The volume per atom across crystals that contain arsenic and the search for a chosen value

Which of 11 crystals that contain arsenic reaches a volume per atom of 23.97 Å³, within 0.40 Å³? To answer this, the volume per atom is calculated with MACE-MPA-0+D3(BJ) in MACE 0.3.16, one candidate after another. The mean atomic mass of each candidate is already known and is listed in the table below.

| candidate | mean atomic mass (u) |
|---|---|
| AlGaAsP (P-4m2) | 50.7 |
| CaAgAs (P-62m) | 74.3 |
| AlInBiAs (Pmm2) | 106.4 |
| GaIn5Sb3AsP2 (Pm) | 95.5 |
| AlGa5Sb2As4 (P1) | 76.6 |
| AlGa3SbAs3 (R3m) | 72.8 |
| Ga8AsP7 (Cm) | 53.1 |
| Ga2AsN (Cm) | 57.1 |
| Ga4Sb2AsP (Pm) | 78.5 |
| SbAs3Te4Se2 (Pm) | 101.5 |
| AlGaAsP (Pm) | 50.7 |

The choice of candidates is guided by earlier results for crystals that contain arsenic, in which the volume per atom is mostly larger where the mean atomic mass is higher.

The first crystal calculated is SbAs3Te4Se2, which gives 27.14 Å³.

Because the value exceeds the target, AlGa5Sb2As4 is tried next, since its mean atomic mass of 76.6 u is lower. It returns 24.59 Å³.

A straight line through the last two results puts the target at a mean atomic mass of about 70.5 u. Among the remaining candidates, AlGa3SbAs3 comes nearest, with 72.8 u, and it gives 24.16 Å³.

It follows that this is the crystal being looked for, found after three runs.